### Searching among crystals of space group P2/c that contain oxygen for a crystal with a chosen density

Which of 8 crystals of space group P2/c that contain oxygen has a density of 3.956 g/cm³, to within 0.090 g/cm³? The density is calculated for one candidate after another with MACE-MPA-0+D3(BJ) in MACE. The mean atomic mass is already known for each candidate and is listed below.

| candidate | mean atomic mass (u) |
|---|---|
| TaInO4 | 60.0 |
| HfTiO4 | 48.4 |
| YNbO4 | 41.0 |
| ScTaO4 | 48.3 |
| LaTaO4 | 64.0 |
| HfSnO4 | 60.2 |
| Cu2SO4 | 31.9 |
| YTaO4 | 55.6 |

In earlier results for crystals of space group P2/c that contain oxygen, mean atomic mass and density mostly rise together: a higher mean atomic mass goes with a higher density. This guides the choice. The search begins with LaTaO4, which gives 7.700 g/cm³. Since the result is above the target, Cu2SO4 is chosen next for its lower mean atomic mass of 31.9 u. Its result is 3.996 g/cm³. With this result the crystal that was looked for has been found.